# A search by Debye temperature among crystals of space group Cm

We search 12 crystals of space group Cm for one whose Debye temperature equals 330.69 K within 20.00 K. Each candidate in turn gets a calculation with MACE-MPA-0 in MACE 0.3.16.

We know the mean nearest-neighbour distance of each candidate from earlier calculations, and the table shows these values.

```
candidate     mean nearest-neighbour distance (Å)
MgZn3Se4                                   2.5007
TaNbC2                                     2.2591
Si2Ge4Sn3C                                 2.3593
Zn4Cd3CuO8                                 2.0343
Cd2Hg3Te3Se2                               2.7620
Sc3Ga2InN6                                 2.1873
Y2TaAsO8                                   1.9560
AlIn6As7                                   2.6191
Nb4CN3                                     2.2372
WMoSb2P2                                   2.4984
AlGa3GeSb2Te                               2.5540
Li2TaNbO6                                  1.9254
```

The choice follows a trend from earlier results for crystals of space group Cm: those with a larger mean nearest-neighbour distance mostly have a lower Debye temperature.

1. The search starts with TaNbC2, whose Debye temperature comes out as 418.51 K.
2. This is too high, so the next candidate has a larger mean nearest-neighbour distance: WMoSb2P2, with 2.4984 Å. It gives 316.75 K.

That matches the target of 330.69 K, and the search stops after two runs.